**Searching crystals with the rock-salt structure for a given lattice parameter a**

Goal: a lattice parameter a of 6.43 Å, with a tolerance of 0.10 Å. Candidates: 14 crystals with the rock-salt structure. Method: PBEsol+D3 in GPAW, one crystal per run.

The mean atomic mass is already known for every candidate:

| candidate | mean atomic mass (u) |
|---|---|
| ZrS | 61.64 |
| CsH | 66.96 |
| AgCl | 71.66 |
| HfC | 95.25 |
| LiF | 12.97 |
| PbTe | 167.40 |
| TaN | 97.48 |
| MgS | 28.18 |
| CoO | 37.47 |
| ZrC | 51.62 |
| CaO | 28.04 |
| TiC | 29.94 |
| KI | 83.00 |
| LiH | 3.97 |

Earlier results for crystals with the rock-salt structure show that a higher mean atomic mass mostly goes with a larger lattice parameter a. This guides the choice.

To begin, ZrS was calculated. It gives 5.13 Å. Too low. A crystal with a higher mean atomic mass comes next: TaN, at 97.48 u. It gives 4.35 Å. The result for TaN moved away from the target, against the rule of thumb. Mean atomic mass is not all that counts. To bring the value up, the next candidate has a higher mean atomic mass: PbTe (167.40 u). It returns 6.38 Å. This is the crystal that was looked for.